## Finding the strain along [001] under uniaxial stress that gives Fe2Ni9Pt (Cmmm) a chosen volume per atom

The aim here is to find the strain along [001] under uniaxial stress at which the volume per atom of Fe2Ni9Pt (Cmmm) reaches 11.486 Å³, to within 0.007 Å³. This was done with calculations using MACE-MPA-0 in MACE. Because the available runs cover just -1.5, 0, +1.5 and +3 %, the question can only be answered to the resolution of these settings.

The search began with a run at 0 %, giving 11.530 Å³. It is known that stretching a crystal usually gives it more volume. As the result up to this point was too high, this pointed towards -1.5 %, which gave 11.487 Å³. This is within the tolerance, so the search ended here.